**Searching crystals of space group P6_222 for a given minimum direct gap**

Here the aim is to find, among 9 crystals of space group P6_222, one with a minimum direct gap of 2.606 eV, within 0.200 eV. The calculations use r2SCAN in the unnamed plane-wave code and cover one candidate at a time.

For each candidate, the mean nearest-neighbour distance is already known from earlier calculations. The following table gives these values.

| candidate | mean nearest-neighbour distance (Å) |
|---|---|
| MoSi2 | 2.555 |
| TiO2 | 1.808 |
| GeSe2 | 2.386 |
| MoSn2 | 2.897 |
| GeS2 | 2.236 |
| SnO2 | 1.925 |
| SiO2 | 1.608 |
| GeO2 | 1.728 |
| CO2 | 1.384 |

For crystals of space group P6_222, a larger mean nearest-neighbour distance mostly goes with a smaller minimum direct gap. The search uses this as a guide. The first calculation is for CO2. Its minimum direct gap is 7.199 eV. This lies above the target. A crystal with a larger mean nearest-neighbour distance is tried next: GeS2, at 2.236 Å. The result is 1.280 eV. A linear estimate from the last two results places the target near a mean nearest-neighbour distance of 2.045 Å. The closest remaining candidate is SnO2 (1.925 Å). It gives 2.672 eV. The value is close enough to 2.606 eV. This crystal is therefore the answer.